Finding the share of Sb replaced by Bi that gives Sb2Te3 (R-3m) a chosen lattice parameter a

We want the lattice parameter a of Sb2Te3 (R-3m) to come to 7.6691 Å, give or take 0.0090 Å, by changing the share of Sb replaced by Bi. Each run is a calculation with rVV10 in the unnamed code. Only the following settings are available for runs: 0, 25, 50, 75 and 100 %.

The first run, at 25 %, gives 7.6515 Å. The first value lies below the target. To learn which way to move, we add a run at 75 %, giving 7.7363 Å. Between 25 % and 75 % the value must pass the target. Trying 50 %, we get 7.6978 Å. The available settings 25 % and 50 % are neighbours, and the target of 7.6691 Å lies between their results, yet neither result is within the tolerance. The closest of the two is 25 %, with 7.6515 Å. A straight line between the two results reaches the target at about 35 %.